The aim is to find, by calculation with LDA in GPAW, the strain along [0001] under uniaxial stress for which the band gap of Y2ScAlO6 (R-3) equals 4.18 eV within 0.02 eV. Before these calculations, all structures were relaxed with PBEsol. Calculations are available at -1.6, -0.8, 0, +0.8 and +1.6 % and at no other settings.

We begin at 0 %, where the calculation yields 4.33 eV.
The value exceeds the target, but one run alone does not reveal which way the setting should change. A second run at -0.8 % gives 4.25 eV.
A linear estimate from the last two results puts the target near -1.50 %. The closest setting that can be used is -1.6 %, where the result is 4.17 eV.
That is close enough to the target of 4.18 eV, so no further run is needed.